For 11 crystals of four elements, the question is which one has a volume per atom of 10.00 Å³, give or take 0.60 Å³. The volume per atom of each candidate is calculated in turn with MACE-MPA-0 in MACE. Below, each candidate is shown with its mean atomic mass, which is available in advance.

| candidate | structure | mean atomic mass (u) |
|---|---|---|
| Sc2AlInS6 | R3 | 42.4 |
| Li2Mn3NiO8 | R-3m | 26.1 |
| ZrMoSiN | R3m | 57.3 |
| SrCuSeO | Cmcm | 61.5 |
| SiGe2PbSe5 | Cm | 86.2 |
| Sc2Ge3Te3Se3 | C2/m | 84.3 |
| LuBi2BrO4 | P4/mmm | 92.1 |
| CuAgBi2O4 | P-6m2 | 81.7 |
| BaSrTiO4 | I4mm | 48.1 |
| Mg4HfSiO8 | F-43m | 30.8 |
| Li2ZrWO6 | R3 | 38.5 |

Within crystals of four elements, earlier results point to a larger volume per atom for those with a higher mean atomic mass, in most cases. This serves as a guide in the search. First in line is SiGe2PbSe5, with a volume per atom of 25.82 Å³. Since the value is above the target, a candidate with a lower mean atomic mass is chosen: Mg4HfSiO8, at 30.8 u. Its result is 10.81 Å³. The last two results, joined by a straight line, point to a mean atomic mass near 27.8 u. Next is Li2Mn3NiO8, whose mean atomic mass of 26.1 u is the closest remaining. The result is 10.34 Å³. That makes it the crystal sought, and the search stops after three runs.